# Selecting from crystals of space group P6_3/mmc by mean nearest-neighbour distance

This search covers 9 crystals of space group P6_3/mmc. We seek a mean nearest-neighbour distance of 2.43 Å within 0.04 Å. Each candidate is calculated in turn with WC in SIESTA.

Below, each candidate appears with its known mean atomic mass.

| candidate | mean atomic mass (u) |
|---|---|
| RbTlTe2 | 136.3 |
| CaHI | 56.0 |
| CaHBr | 40.3 |
| LuMg2 | 74.5 |
| TiMoN2 | 43.0 |
| Cu3Sn | 77.3 |
| AlAgO2 | 41.7 |
| NaNbSe2 | 68.5 |
| CaHCl | 25.5 |

For crystals of space group P6_3/mmc, mean atomic mass and mean nearest-neighbour distance mostly rise together in earlier results. A higher mean atomic mass therefore suggests a larger mean nearest-neighbour distance.

We start with CaHI. It gives 2.63 Å.

Too high, so a crystal with a lower mean atomic mass is tried: CaHBr, at 40.3 u, which gives 2.52 Å.

A straight line gives about 27.5 u for the mean atomic mass. Among the remaining crystals, CaHCl (25.5 u) is nearest. The result is 2.45 Å.

This crystal matches the target of 2.43 Å. No further candidates are needed.